This search goes through 9 crystals that contain titanium, one at a time, until one shows a density of 5.972 g/cm³ within 0.090 g/cm³. Method: PBEsol in the unnamed plane-wave code.

Known mean atomic mass of each candidate:

```
candidate   structure  mean atomic mass (u)
ZrTi2Pb3O9         Cm                  63.5
TiNb3N4          Pmm2                  47.8
PbTiO3         I4/mcm                  60.6
LiTi2BiO6          R3                  40.8
Sr2TiPbO6        I4/m                  52.6
K2TiTeO6         Amm2                  35.0
Ti2Mo3           R-3m                  76.7
TiAgRhRu        F-43m                  89.9
YbTiWO6          P4mm                  55.6
```

Earlier results for crystals that contain titanium show that those with a higher mean atomic mass mostly have a higher density. This guides the choice.

YbTiWO6 is calculated first and gives 7.321 g/cm³.

The value lies above the target. A lower mean atomic mass is called for, and LiTi2BiO6, at 40.8 u, gives 5.994 g/cm³.

This is the crystal sought, and the search ends.